# The biaxial strain in the (001) plane at which HfTi2TaO8 (Pmmm) reaches a target density

We ask at which biaxial strain in the (001) plane the density of HfTi2TaO8 (Pmmm) reaches 6.98 g/cm³, within 0.01 g/cm³. We answer this with r2SCAN calculations in VASP 6.6.1. Calculations are available only at -1, -0.5, 0, +0.5 and +1 %.

We begin with 0 %, which gives 7.09 g/cm³. The result to date is too high. The next step follows from the fact that stretching a crystal usually lowers its density. Setting +0.5 % gives 7.03 g/cm³. A straight line through the last two runs reaches the target near +0.92 %. The nearest available setting is +1 %. It gives 6.98 g/cm³. This agrees with the target within the tolerance, and the search ends.

The table below gives every run in chronological order.

```
strain (%)  density (g/cm³)
0                      7.09
0.5                    7.03
1                      6.98
```